The aim is to find the share of Hf replaced by Zr that brings the lattice parameter c of Ba2CaHf3O9 (Amm2) to 17.5771 Å within 0.0090 Å, using PBEsol calculations performed in SIESTA. The available runs are restricted to the settings 0, 33.3, 66.7 and 100 %.

The search starts at 33.3 %, where the result is 17.6239 Å. This is above the target, and a single run does not show in which direction to move. A second run is therefore made at 66.7 %. It gives 17.6995 Å. The last two results, joined by a straight line, reach the target at roughly 13 %. At 0 %, the nearest available setting, the result is 17.5721 Å. This lies within the tolerance, and the search is complete after three runs.